We searched for the thickness of a film with (11-20) faces that brings the ionisation energy of ZnSiN2 (P3m1) to 5.25 eV within 0.02 eV, using revPBE+D3(BJ) in CP2K. Prior to these runs, each structure was relaxed with PBEsol. We can run at 4.6, 6.1, 7.6 and 9.1 Å and at no other setting.

First result: 5.01 eV, at 9.1 Å. Since the first run was already at an end of the range and came out too low, all remaining settings lie on one side. 6.1 Å is next and gives 5.26 eV. The target, 5.25 eV, is met within tolerance, and the search ends.